**Target volume per atom of Al2CuAg (P-6m2) and the biaxial strain in the (10-10) plane that yields it**

This section determines the biaxial strain in the (10-10) plane that gives Al2CuAg (P-6m2) a volume per atom of 15.3 Å³, within 0.1 Å³, from r2SCAN+rVV10 calculations in the unnamed code. The available settings are limited to 0, +1, +2 and +3 %.

Our starting point is 0 %, with a result of 14.7 Å³. We know that stretching a crystal usually gives it more volume. As the present value is too low, the search continues with +1 % and obtains 14.9 Å³. The last two runs define a straight line that meets the target at about +3.0 %. We therefore calculate at +3 %, the nearest option, which gives 15.3 Å³. The search therefore ends after three runs, since the result falls within the tolerance.